This search goes through 10 crystals of space group Pmm2 looking for a Debye temperature of 844.86 K, within 20.00 K. We run PET-MAD-S 1.6 in UPET 0.3.1 on one candidate at a time. Below is the mean atomic mass for every candidate, known before the search starts.

```
candidate     mean atomic mass (u)
InCuSeS                         72
Ba2Li2AsP                       66
Si5Ge8Pb3                       84
HfTiNb2N4                       59
InSbAsP                         86
Zn4TeSe2S                       72
Zn2Cd2TeSe2S                    84
TiNbN2                          42
Zn2PdRu                         85
ZrHfNb2N4                       64
```

Previous calculations on crystals of space group Pmm2 show a pattern: where the mean atomic mass is higher, the Debye temperature is mostly lower. This steers our choice.

We began with Zn2PdRu, whose Debye temperature comes out at 334.25 K.

Too low. Going to a lower mean atomic mass, we tried HfTiNb2N4 (59 u) and got 671.18 K.

From the last two points, a straight line suggests a mean atomic mass of about 46 u. We picked TiNbN2, the closest remaining candidate at 42 u, and got 844.56 K.

With that, we have found the crystal we wanted, and no further candidates need checking.